Here the search runs over 10 crystals that contain selenium. The aim is a formation energy of -1.9470 eV/atom, within 0.0500 eV/atom, and each candidate is calculated separately with SCAN in VASP. What we know in advance is the mean atomic mass of each candidate, shown in the table below.

| candidate | mean atomic mass (u) |
|---|---|
| NbAu3Se4 (P-43m) | 124.96 |
| Hf3Nb2Se10 (I4/mmm) | 100.73 |
| Ge4Se3S (Pmmm) | 69.94 |
| Sc2SeS (R-3m) | 50.24 |
| Ca3SnSe (Pm-3m) | 63.58 |
| AlWSe4 (Cmmm) | 87.78 |
| Sn4Pb2Se5S (Cm) | 109.68 |
| Au3AsSe3 (R3c) | 128.96 |
| Hg3SeS2 (I-4m2) | 124.14 |
| ZrHfSe4 (Cmmm) | 97.60 |

Among crystals that contain selenium, a higher mean atomic mass has mostly gone together with a higher formation energy in earlier results, and the search makes use of this.

The search starts with AlWSe4. Its formation energy is -0.3044 eV/atom.

Too high. Following the rule of thumb, we choose Sc2SeS, whose mean atomic mass of 50.24 u is lower, and find -1.9660 eV/atom.

Since the result is within the tolerance, the search has found its crystal.